**Searching crystals of space group P4/mmm that contain palladium for a given density**

Which of 14 crystals of space group P4/mmm that contain palladium has a density of 10.90 g/cm³, within 0.40 g/cm³? I worked through them one at a time with PET-OMat-S calculations in UPET.

I started from the mean atomic mass, which is known for all candidates:

```
candidate  mean atomic mass (u)
Al4CuPd                   46.32
Mg2AgPd                   65.72
Co3Pd                     70.80
CoPd                      82.68
Fe2PdPt                  103.30
HgPd                     153.50
Mn2PdIr                  102.13
HfTiPd6                  108.11
ZrHfPd6                  113.53
Ta6PdPt                  173.40
PdPt                     150.75
CoPd3                     94.55
LiPd2Bi                  107.19
AgPd2Sn                  109.86
```

Earlier results for crystals of space group P4/mmm that contain palladium suggest that the density is mostly higher when the mean atomic mass is higher. That guided my choice.

First I calculated PdPt and got 16.27 g/cm³. This is too high, so a crystal with a lower mean atomic mass is next: CoPd3, with 94.55 u. It gives 10.82 g/cm³. So this crystal is the answer, after two runs.